This search looks for the strain along [001] under uniaxial stress that gives Al3GaAs2P2 (Pm) a volume per atom of 21.56 Å³, within 0.01 Å³. All runs use PBEsol in Quantum ESPRESSO. The available settings are 0, +0.8, +1.6 and +2.4 %. No others can be run.

The first run is at +0.8 %. It gives 21.65 Å³. Stretching a crystal usually gives it more volume. The value so far is too high. So 0 % is tried next. It gives 21.57 Å³. The target was 21.56 Å³. This result is within the tolerance. No further runs are needed.